### Share of Cl replaced by Br as a control on the volume per atom of Mg4AsCl5 (P-62m)

For Mg4AsCl5 (P-62m), the goal is a volume per atom of 27.436 Å³ within 0.200 Å³, and the share of Cl replaced by Br that gives it is sought through PET-OMAD-S+D3(BJ) calculations in UPET. Runs are possible at 0, 60, 80 and 100 % only, so the answer has to be one of these settings.

With the setting at 60 %, the first result is 25.206 Å³. Since the value is below the target and a single run gives no direction, a second run follows at 80 %, giving 26.307 Å³. Moving in the right direction but falling short, the search continues at 100 %, which gives 27.430 Å³. With 27.430 Å³ at 100 %, the target is met after three runs.